# Adjusting biaxial strain in the (10-10) plane to reach a set mean nearest-neighbour distance for ZnTe (P6_422)

Objective: a mean nearest-neighbour distance of 2.644 Å ± 0.003 Å for ZnTe (P6_422), reached by adjusting the biaxial strain in the (10-10) plane. Method: PBEsol, run in VASP. The available settings are limited to -3, -2, -1 and 0 %, and no runs are possible in between.

Run 1 at 0 %: 2.664 Å. The result so far is too high, and stretching a crystal usually moves its atoms apart. On that basis the search continues with -2 %, which returns 2.635 Å. A straight line through the last two runs reaches the target at about -1.4 %. The nearest available setting, -1 %, gives 2.649 Å. The search stops here without a result inside the tolerance. The target, 2.644 Å, falls between the values from the neighbouring settings -2 % and -1 %. Setting -1 % gives the closest value, 2.649 Å. By linear interpolation, the target would be reached at about -1.4 %.

For reference, the following table gives every run made so far, in chronological order.

| strain (%) | mean nearest-neighbour distance (Å) |
|---|---|
| 0 | 2.664 |
| -2 | 2.635 |
| -1 | 2.649 |